We determine the pressure at which C4S3Cl4 (P-1) has a minimum direct gap of 1.773 eV. The tolerance is 0.010 eV. Calculations use rev-vdW-DF2 as implemented in VASP 6.6.1. The crystal structures were relaxed beforehand with HSE06+D3. Calculations are available only at 0, 1, 2 and 3 GPa.

At 0 GPa, the first calculation yields 1.978 eV. The opening run, at an extreme setting, returns too high a value. This leaves settings on one side only. With 1 GPa, the result is 1.899 eV. A linear estimate places the target near 2.6 GPa. The closest available setting is 3 GPa. The run gives 1.777 eV. The target, 1.773 eV, is thus met within the tolerance. In total the search took three runs.